# Identifying a crystal with a given volume per atom among crystals that contain silicon

Which of 17 crystals that contain silicon has a volume per atom of 9.85 Å³ (tolerance 0.60 Å³)? Candidates are evaluated sequentially with PBE in VASP 6.6.1.

For guidance, the already known mean atomic mass of the candidates is tabulated below.

```
candidate  structure  mean atomic mass (u)
LiSi2C2           Cm                 17.43
Si2C              Cm                 22.73
SiF             Pmmn                 23.54
Ta2Si2O       P6/mmm                 86.81
Al3Si2F        P-3m1                 26.02
Si3B2          P-3m1                 21.18
SiC5           P-6m2                 14.69
Si5P            Cmmm                 28.57
Si3As2        P6/mmm                 46.82
Si3Sn2         P-4m2                 64.33
Si2B3           Cmcm                 17.72
ScSi2         P6/mmm                 33.71
CsTiSi2         P4mm                 59.24
Si2Ge         I4/mmm                 42.93
Al3Si2B         Fmmm                 24.65
Si2GeSn        P-4m2                 61.88
Ga2SiS          P2/m                 49.90
```

The selection is guided by earlier results for crystals that contain silicon: in these, mean atomic mass and volume per atom mostly increase together.

The first calculation, for Si2Ge, yields 16.46 Å³. The next candidate, Si2B3, has a lower mean atomic mass of 17.72 u, chosen because the last result was too high. Its result is 9.59 Å³. With this result, the crystal matching the target of 9.85 Å³ is found.